The question was at which strain along [100] under uniaxial stress the minimum optical phonon frequency of AgNO2 (Imm2) reached 30 cm⁻¹, within 1 cm⁻¹. It was answered with r2SCAN+D3(BJ) calculations in VASP 6.6.1. Runs were available for -1.2, 0, +1.2 and +2.4 %, and only for these.

The run at +1.2 % came first and yielded 33 cm⁻¹.

The value was above the target. With one run only the direction was unknown, so 0 % was tried next, giving 30 cm⁻¹. Since this met the target within the tolerance, the search was complete after two runs.